At which number of layers does the minimum direct gap of MoSe2 (R3m) come to 1.566 eV, within 0.010 eV? This is answered with LDA (VWN) in FLEUR MaX-R8.1. The geometry of each crystal was relaxed beforehand, using PBE+D3(BJ). Values can be obtained at 1, 2, 3 and 4 layers, but not in between.

A first run is made at 2 layers. The result is 1.485 eV.

The result is too low, but one run cannot show which way to move. A second run at 1 layer gives 1.563 eV. The result is close enough to the target. The search took two runs.